# Films that contain yttrium and their densities of states near the Fermi level: finding the one we needed

The search ran over 10 films that contain yttrium, looking for a density of states near the Fermi level of 1.993 states/eV per atom within 0.080 states/eV per atom. Candidates were calculated one after another with PBEsol in Quantum ESPRESSO. The table below gave the mean nearest-neighbour distance for every candidate, taken from earlier calculations.

| candidate | crystal structure | film | mean nearest-neighbour distance (Å) |
|---|---|---|---|
| La2Y(10-10) | – | 10 Å, Y at the surface | 3.4627 |
| YAuPb(110) | half-Heusler | 7.1 Å | 2.8965 |
| YNiSi3(100) | Cmmm | 7.8 Å | 2.3946 |
| YTaBe2Si2(11-20) | P-3m1 | 5.6 Å | 2.3897 |
| YSc4N5(110) | I4/mmm | 9.1 Å | 2.1850 |
| YSc2N3(10-10) | P-3m1 | 11.3 Å | 2.1301 |
| Y3AuPt(100) | – | 8 Å, Pt at the surface | 2.8275 |
| Y3Au2(100) | – | 8 Å, Au at the surface | 2.9040 |
| YSc2(11-20) | R-3m | 8.4 Å | 3.1408 |
| YP(001) | rock salt | 22.4 Å | 2.7779 |

We relied on a trend from earlier results for films that contain yttrium: a larger mean nearest-neighbour distance mostly came with a higher density of states near the Fermi level.

The search began with YAuPb(110), at 0.945 states/eV per atom.

With the result below the target, we chose La2Y(10-10), which had a larger mean nearest-neighbour distance at 3.4627 Å, and got 2.022 states/eV per atom.

That matched 1.993 states/eV per atom, which made this the crystal we had been after.